Which of 13 crystals of space group P6_3/mmc reaches a mean nearest-neighbour distance of 1.9452 Å, within 0.0400 Å? To answer this, I computed the mean nearest-neighbour distance of one candidate at a time with PBEsol+D3 in SIESTA 5.4.2.

The following table lists the mean atomic mass, already known for every candidate.

```
candidate	mean atomic mass (u)
Na2CO3	17.66
GaS	50.89
AlAgO2	41.71
NaAgCO3	31.81
AlAuO2	63.99
Ag2CO3	45.96
Li2S	15.31
InSe	96.90
SiO2	20.03
AlCuO2	30.63
InTe	121.21
Zn2In2O5	48.93
GaAgO2	52.40
```

I chose candidates using a trend seen in earlier results for crystals of space group P6_3/mmc: those with a higher mean atomic mass mostly also have a larger mean nearest-neighbour distance.

I began with AlCuO2 and found a mean nearest-neighbour distance of 1.8671 Å.

This is too low, so I turned to a crystal with a higher mean atomic mass: AlAgO2, whose mean atomic mass is 41.71 u. It gave 1.9600 Å.

This crystal is therefore the one I was looking for.